### Finding the share of S replaced by Se that gives ScS (rock salt) a desired longitudinal speed of sound

Here the question is at which share of S replaced by Se the longitudinal speed of sound of ScS (rock salt) comes to 6.5 km/s (within 0.1 km/s). Calculations with PET-OMAD-S in UPET 0.3.1 provide the answer. Runs are available at 0, 25, 50, 75 and 100 % and at no other settings.

A first run at 100 % returns 5.4 km/s.

Because the first run was already at a limit of the range and came out too low, the remaining choices all fall on one side. 75 % was next in line and produced 5.6 km/s.

The result moved toward the target without reaching it, so the next run goes further, to 25 %. It yields 6.5 km/s.

That result lies within the tolerance, and no further runs were needed. The search took three runs in total.